From a pool of 10 crystals that contain germanium, one candidate at a time is calculated with HSE06 in the unnamed plane-wave code, with the goal of finding a minimum direct gap of 3.005 eV to within 0.100 eV. The calculations employ structures relaxed in advance with PBEsol.

Each candidate is listed below together with its mean atomic mass, which is known beforehand.

| candidate | mean atomic mass (u) |
|---|---|
| Si3Ge (Cm) | 39.2 |
| Cs4HfGeCl12 (R-3m) | 67.1 |
| GeTe (rock salt) | 100.1 |
| GeSn2N4 (Pm) | 52.3 |
| Si3Ge (P2_1/m) | 39.2 |
| CaCdGeP2 (P6_3mc) | 57.4 |
| TiMnRhGe (F-43m) | 69.6 |
| MgCoGeO4 (Imma) | 31.4 |
| Ti2GeSnO8 (Pmmm) | 34.6 |
| Si3GeO8 (P3m1) | 23.7 |

In the case of crystals that contain germanium, earlier work shows that a higher mean atomic mass is largely associated with a smaller minimum direct gap, and the search is steered accordingly.

Si3Ge (Cm) is calculated first and gives 1.178 eV. The result is below the target, so Si3GeO8, with a lower mean atomic mass of 23.7 u, is calculated next and gives 6.591 eV. A linear estimate based on the two latest results gives a mean atomic mass of about 34.0 u. The closest remaining crystal, Ti2GeSnO8 (34.6 u), yields 3.055 eV. As this matches the target within the tolerance, the crystal sought has been found and the search terminates.